We want the biaxial strain in the (0001) plane at which NaInS2 (R-3m) has a density of 4.16 g/cm³, give or take 0.01 g/cm³. To find it we run LDA calculations with GPAW. We're limited here, because the only settings available for a run are 0, +1, +2 and +3 %.

The first run is at 0 %, and it comes out at 4.21 g/cm³.

The value so far is too high, and since stretching a crystal usually lowers its density, the next setting to try is +1 %, which gives 4.16 g/cm³.

This lands close enough to 4.16 g/cm³, so we are done after two runs.